### Locating the biaxial strain in the (001) plane that yields a desired density for Al5GaAs6 (Pmm2)

This section locates the biaxial strain in the (001) plane at which the calculated density of Al5GaAs6 (Pmm2) equals 4.062 g/cm³, within 0.007 g/cm³. All runs use LDA in CP2K 2026.2. Calculations are available only at -1.2, 0, +1.2 and +2.4 %.

At −1.2 %, the initial calculation yields 4.111 g/cm³. +1.2 % is chosen next because the value is too high and stretching a crystal usually lowers its density. This run gives 4.010 g/cm³. A linear estimate from the last two points places the target near 0.0 %. We run the closest setting, 0 %, and obtain 4.058 g/cm³. This value falls inside the tolerance, which concludes the search.